## How the pressure can be chosen to give Si3N4 (P6_3/m) a required lattice parameter a

This section shows how the pressure needed for a lattice parameter a of 7.593 Å in Si3N4 (P6_3/m) can be found by calculation. We accept a deviation of 0.008 Å and use PBE in VASP. The available settings are limited to 0, 2, 4 and 8 GPa, and the answer must be sought among these.

At 0 GPa, the calculated value is 7.661 Å. Our result is too high, and we use what is known to decide the next step. As pressure usually shortens the lattice parameters, the appropriate setting is 4 GPa. With it we obtain 7.617 Å. If we draw a straight line through the last two runs, it meets the target at roughly 6.2 GPa. We therefore take the nearest available setting, 8 GPa, and obtain 7.576 Å. This search finds no suitable setting. The target of 7.593 Å lies between the results of the neighbouring settings 4 GPa and 8 GPa, and both are outside the tolerance. The result of 8 GPa, 7.576 Å, is the closer one. If we draw a straight line between the two results, it reaches the target at about 6.3 GPa.